**Screening films that contain tin for a target surface energy**

Which of 9 films that contain tin has a surface energy of 1.07 J/m², within 0.04 J/m²? We calculate the surface energy one candidate at a time with PBE in Quantum ESPRESSO.

We start from the mean nearest-neighbour distance of the candidates, as found in earlier calculations.

| candidate | crystal structure | film | mean nearest-neighbour distance (Å) |
|---|---|---|---|
| SnTe(001) | rock salt | 9.6 Å | 3.10 |
| SnPb4Te4Se(11-20) | R3m | 9.1 Å | 3.00 |
| ZnSnO3(11-20) | R3c | 5.4 Å | 1.98 |
| SnS2(110) | I-42d | 10.8 Å | 2.38 |
| InSn(110) | P4/mmm | 7.0 Å | 3.15 |
| CuAuSnBi(11-20) | P3m1 | 4.4 Å | 2.62 |
| Ni3Au2Sn2(001) | C2/m | 5.0 Å | 2.56 |
| Ti3Sn(111) | Cu3Au type | 9.6 Å | 2.81 |
| InAgSn(010) | Cm | 6.4 Å | 2.98 |

In earlier results for films that contain tin, candidates with a larger mean nearest-neighbour distance were mostly those with a lower surface energy. This informs which one we try next.

Our first calculation, for SnTe(001), yields 0.20 J/m². The result is below the target. Next is SnS2(110), with a smaller mean nearest-neighbour distance of 2.38 Å, giving 0.49 J/m². Since the value falls short, we try ZnSnO3(11-20), whose mean nearest-neighbour distance is smaller at 1.98 Å. It gives 1.09 J/m². With this result the crystal meets the target of 1.07 J/m², and we stop after three runs.